This entry records a search for the thickness of a film with (001) faces at which HfP (rock salt) attains a work function of 3.887 eV to within 0.005 eV, using LDA in SIESTA 5.4.2. The geometries are taken from an earlier relaxation carried out with PBE. Calculations for this entry are available only at 7.9, 10.5, 13.1 and 15.7 Å.

Starting at 10.5 Å, the calculation gives 3.910 eV. The result is above what is sought. To learn which way the setting should change, a second calculation is done at 15.7 Å, which gives 3.981 eV. Since the step led away from the target, the next setting, 7.9 Å, lies on the opposite side. It gives 3.885 eV. With this the result falls inside the tolerance, so no further runs are needed.